### Ionisation energy screening across films that contain oxygen

Target: ionisation energy equal to 4.69 eV within 0.06 eV, among 8 films that contain oxygen. Method WC, code SIESTA, one candidate per run. The mean nearest-neighbour distance of each candidate is known from earlier calculations:

| candidate | crystal structure | film | mean nearest-neighbour distance (Å) |
|---|---|---|---|
| MgZn3O4(10-10) | – | 11 Å, Mg at the surface | 1.9425 |
| Mg5ZnO6(100) | – | 13 Å, Mg at the surface | 2.1065 |
| LaOF(11-20) | R-3m | 8.0 Å | 2.3619 |
| CaO2(010) | C2/c | 3.5 Å | 1.7432 |
| BaO(001) | rock salt | 11.0 Å | 2.5643 |
| Sr2SnO4(110) | Cmce | 10.4 Å | 2.1604 |
| SnO2(001) | rutile | 4.8 Å | 2.0038 |
| SnSiO4(010) | Cmmm | 12.9 Å | 1.8605 |

Earlier results for films that contain oxygen show that those with a larger mean nearest-neighbour distance mostly have a lower ionisation energy. That guides the choice here. Sr2SnO4(110) first: 4.87 eV. Too high, so next a crystal with a larger mean nearest-neighbour distance: LaOF(11-20) (2.3619 Å), which gives 4.65 eV. This crystal meets the target within the tolerance. Total: two runs.